**Finding the biaxial strain in the (100) plane at which Hf2GeO6 (C2) reaches a target volume per atom**

Using PBE in VASP, I look for the biaxial strain in the (100) plane at which Hf2GeO6 (C2) reaches a volume per atom of 21.167 Å³, within 0.070 Å³. Runs are available at 0, +1.2, +2.4 and +3.6 % and at no other settings.

My first run is at +3.6 %. It gives 22.530 Å³. Result so far: too high. It is known that stretching a crystal usually gives it more volume, which points to +1.2 %. That run gives 21.734 Å³. Fitting a straight line to the last two runs, I expect the target near -0.5 %. The run at 0 %, the nearest option, gives 21.164 Å³. This result lies within the tolerance of the target, and I stop after three runs.